Adjusting share of Se replaced by Te to set the volume per atom of Cd2SeS (P3m1)

This search determines the share of Se replaced by Te that brings the volume per atom of Cd2SeS (P3m1) to 26.97 Å³, within 0.10 Å³. Calculations use PET-OMat-S+D3(BJ) and are performed in UPET 0.3.1. Runs are available only at the following settings: 0, 33.3, 66.7 and 100 %.

At 66.7 %, the calculated value is 28.77 Å³.

Since the value exceeds the target and a single point gives no slope, a run at 33.3 % follows. Result: 27.83 Å³.

A straight line through the last two runs reaches the target at about 3 %. The nearest available setting is 0 %, which gives 26.93 Å³.

The tolerance is met. No further runs are made.